## Tuning the maximum zone-centre phonon frequency without LO shift of SiC (P-6m2) through the biaxial strain in the (0001) plane

To find the biaxial strain in the (0001) plane at which SiC (P-6m2) attains a maximum zone-centre phonon frequency without LO shift of 1079 cm⁻¹, within 4 cm⁻¹, we performed a series of LDA calculations with CP2K 2026.2. Since runs are possible only at -1.5, -1, -0.5 and 0 %, the answer is restricted to these values.

Starting at −1.5 %, we obtain 1087 cm⁻¹. With the first run at the edge of the range giving too high a value, the search could continue in one direction only, and the run at −0.5 % then gave 1047 cm⁻¹. Because the values at −1.5 % and −0.5 % lie on either side of the target, the following run was placed at −1 %, in between, and gives 1067 cm⁻¹. Between the neighbouring settings −1.5 % and −1 % the result passes the target of 1079 cm⁻¹, yet neither setting gives a value within the tolerance, so the search concluded without a match. The nearer result belongs to −1.5 % (1087 cm⁻¹), and interpolating linearly suggests the target would be met at about −1.30 %.